Search among films with (10-10) faces that contain oxygen for a crystal with a given electron affinity

Which of 9 films with (10-10) faces that contain oxygen has an electron affinity of 2.93 eV, within 0.06 eV? I calculate the electron affinity candidate by candidate with HSE06 in VASP 6.6.1. The geometries had been relaxed with PBEsol before I ran these calculations. Before starting, I collect the known band gap of each candidate from earlier calculations in a table.

| candidate | crystal structure | film | band gap (eV) |
|---|---|---|---|
| ZnO(10-10) | wurtzite | 11.2 Å | 2.5 |
| Zn3Se2O(10-10) | – | 10 Å, O at the surface | 2.2 |
| Sc2GaInO6(10-10) | P-3m1 | 11.7 Å | 3.4 |
| GaInO3(10-10) | P6_3/mmc | 11.5 Å | 2.5 |
| Mg2ZnO3(10-10) | P-3m1 | 5.2 Å | 2.7 |
| AlInO3(10-10) | P6_3/mmc | 5.6 Å | 3.1 |
| ScGaO3(10-10) | P6_3/mmc | 11.4 Å | 2.6 |
| MgO(10-10) | wurtzite | 11.4 Å | 4.3 |
| SiO2(10-10) | P3_121 | 10.0 Å | 5.6 |

I guide the choice by a trend seen in earlier results for films with (10-10) faces that contain oxygen: those with a larger band gap mostly have a smaller electron affinity. Run 1: Mg2ZnO3(10-10), with an electron affinity of 3.89 eV. The value is above the target. I move to MgO(10-10), whose band gap is larger (4.3 eV), and obtain 2.19 eV. I estimate with a straight line through the last two results that the target lies at a band gap of about 3.6 eV. The nearest remaining candidate, Sc2GaInO6(10-10) (3.4 eV), gives 2.93 eV. The result is close enough to 2.93 eV, so this crystal is my answer.